Selecting a crystal with a target formation energy from crystals of space group Cmc2_1 that contain oxygen

Among 15 crystals of space group Cmc2_1 that contain oxygen, the aim was to find one with a formation energy of -0.71 eV/atom within 0.07 eV/atom. The formation energy was calculated for one candidate at a time with PBE in VASP 6.6.1. For each candidate, the volume per atom was already available from earlier calculations and is listed here.

| candidate | volume per atom (Å³) |
|---|---|
| Bi2SiO5 | 14.55 |
| Mg2ZnO3 | 12.23 |
| Zn3TeO2 | 16.53 |
| Si2As2O | 21.01 |
| MgCd2O3 | 15.27 |
| Sc2TiGeO7 | 11.25 |
| Hf2N2O | 20.32 |
| Li4TiS3O | 16.84 |
| Sc2HfGeO7 | 12.14 |
| MgCu2O3 | 11.97 |
| Na2SiO3 | 13.30 |
| TaVO4 | 12.17 |
| TiTaO4 | 12.72 |
| Cu2SiO3 | 12.62 |
| Li4SnS3O | 17.63 |

Earlier results for crystals of space group Cmc2_1 that contain oxygen had shown a tendency for those with a larger volume per atom to have a higher formation energy as well, and the search made use of this.

The initial candidate, Mg2ZnO3, gave a formation energy of -2.26 eV/atom. The next candidate, Li4SnS3O, was chosen for its larger volume per atom of 17.63 Å³, because the previous value was too low. It gave -1.22 eV/atom. Fitting a straight line to the last two points gave a volume per atom of roughly 20.28 Å³ for the target. The candidate nearest to this, Hf2N2O (20.32 Å³), gave -2.08 eV/atom. Contrary to the expected trend, Hf2N2O gave a value further from the target, which showed that the volume per atom was not the sole factor. The search was continued. Since the value fell short of the target, the next candidate had a larger volume per atom. This was Si2As2O (21.01 Å³), which gave -0.68 eV/atom. This matched the target of -0.71 eV/atom within the tolerance, so this crystal was the one being looked for.